Let me now determine at which share of Ba replaced by Sr the band gap of BaClF (P4/nmm) equals 5.495 eV to within 0.020 eV. I calculate it with PBE+D3(BJ), running VASP. I should add that the structures themselves were relaxed earlier with PBE, not with the method used for these values. I can only run the calculation at 0, 25, 50, 75 and 100 %, so I will restrict the search to these settings.

At 0 % I obtain 5.442 eV. Since the first run sat at the edge of the range and fell short, I can only move in one direction. I take 25 % and obtain 5.502 eV. This is near enough to 5.495 eV, and the search is finished.